The question is at which pressure the volume per atom of Cd (hcp) reaches 20.84 Å³, within 0.05 Å³. I approached it with PBEsol calculations in Quantum ESPRESSO 7.5. Runs are possible at 0, 1, 2 and 3 GPa and at no other settings.

At 0 GPa, the calculation gives 21.18 Å³.

Because pressure lowers the volume per atom, and the current value is too high, the appropriate next step is 2 GPa. The run there gives 20.50 Å³.

Drawing a straight line through the two most recent points puts the target near 1.0 GPa, so the next run is at 1 GPa, the closest setting available, and it yields 20.82 Å³.

This agrees with 20.84 Å³ within the tolerance, so no further runs are needed.